## Tuning the lattice parameter a of LiAlSe2 (I-42d) through the share of Se replaced by Te

At which share of Se replaced by Te does the lattice parameter a of LiAlSe2 (I-42d) reach 6.272 Å, within 0.030 Å? We answer this with calculations using r2SCAN in the unnamed code. Only a fixed set of settings is available. These are 0, 25, 75 and 100 %.

The first setting tried is 100 %. It yields 6.389 Å. The first run sits at one end of the available settings. Its value is too high. Settings on one side remain to be tried. Next comes 75 %, with a result of 6.264 Å. The result agrees with 6.272 Å within the tolerance. The search ends after two runs. The runs can be interpolated. Exactly 6.272 Å then corresponds to about 76.6 %.